Task: find the share of S replaced by Se at which the volume per atom of CdS (rock salt) reaches 20.91 Å³, within 0.10 Å³. Calculations with MACE-MPA-0 in MACE 0.3.16 answer this. The answer must come from runs at 0, 25, 50, 75 and 100 %, since these are the only settings that can be computed.

The first run, at 50 %, gives 22.30 Å³. Above target, direction unknown. Next run at 75 %: 23.00 Å³. A straight line through the last two runs reaches the target near 0 %. The nearest available setting, 0 %, gives 20.87 Å³. This is close enough to 20.91 Å³. The search is complete.